Searching crystals of space group P-3m1 for a target band gap

This part of the data set looks for a crystal among 13 crystals of space group P-3m1 whose band gap is 1.36 eV, to within 0.10 eV. Candidates are calculated one after the other with PBEsol in FLEUR MaX-R8.1. The crystal structures used here had already been relaxed with LDA before these calculations were run. The table below gives the mean atomic mass of each candidate, which was already known before the search began.

```
candidate   mean atomic mass (u)
ZnPtSi2                    79.16
LaYO3                      55.16
ScAlCu2O4                  32.88
ScGaCu2O4                  38.22
La2O3                      65.16
Sc2InN3                    41.13
AuPdSn2                   135.20
ScInCu2O4                  43.86
HgPtSi2                   112.96
LaYSc2O6                   41.37
BaSrPt2As2                127.49
Gd2O3                      72.50
CuPtSn2                   124.01
```

In earlier results for crystals of space group P-3m1, a smaller band gap mostly appears together with a higher mean atomic mass, and the search used this relation to decide which candidates to calculate. The search begins with AuPdSn2, and the calculation gives 0.00 eV. Being below the target, this calls for a lower mean atomic mass. The next candidate is therefore HgPtSi2, whose mean atomic mass of 112.96 u leads to 0.00 eV. Since the value lies below the target, the search moves to a lower mean atomic mass and takes ZnPtSi2 (79.16 u), which yields 0.00 eV. The result is too low. A crystal with a lower mean atomic mass is chosen next, namely ScInCu2O4, with 43.86 u, and the calculation gives 0.89 eV. The value falls short, so ScAlCu2O4 is calculated next, as its mean atomic mass of 32.88 u is lower. This gives 2.01 eV. A straight line through the last two results puts the target at a mean atomic mass of about 39.25 u. Of the candidates left, ScGaCu2O4 comes closest, with 38.22 u, and gives 1.22 eV. For this search, the expected mean atomic mass lay between 32.88 u and 38.22 u, as indicated by the results so far and by the rule used to choose candidates. Since no untried candidate has a mean atomic mass in that window, the search was ended there. The closest value came from ScGaCu2O4, at 1.22 eV.